Which of 11 crystals that contain silver has a formation energy of −0.2168 eV/atom, within 0.0200 eV/atom, is determined by calculating the formation energy for one candidate at a time with AM05 in VASP 6.6.1.

The volume per atom of each candidate is known from earlier calculations and is listed below.

| candidate | structure | volume per atom (Å³) |
|---|---|---|
| Al3Ag | I4/mmm | 16.376 |
| MnFeAgGe | F-43m | 13.552 |
| In2Ag | P4/mmm | 22.360 |
| Na3Tl2Ag3Se4 | Cm | 26.562 |
| K2VAgTe4 | Fddd | 34.378 |
| AlCoAgPt | F-43m | 13.794 |
| ThLaAg4 | P6/mmm | 22.646 |
| ZnNiAg2 | P4/mmm | 14.156 |
| MnNiAgGe | F-43m | 13.786 |
| Ag3Au | P-6m2 | 16.691 |
| Y3Zn2Ag | P4/mmm | 22.250 |

For crystals that contain silver, earlier results indicate that the formation energy is mostly lower where the volume per atom is larger. Candidates are chosen accordingly. A value of 0.0105 eV/atom is calculated for the first candidate, ZnNiAg2. With the result too high, In2Ag is calculated next, as its volume per atom of 22.360 Å³ is larger. The value obtained is −0.0230 eV/atom. A larger volume per atom is sought because the last value is too high. The candidate Na3Tl2Ag3Se4 (26.562 Å³) is taken and gives −0.4578 eV/atom. A linear estimate from the last two results places the target at a volume per atom near 24.233 Å³. The closest remaining candidate is ThLaAg4, at 22.646 Å³, which yields −0.2030 eV/atom. This is the crystal that was looked for. The search is concluded after four runs.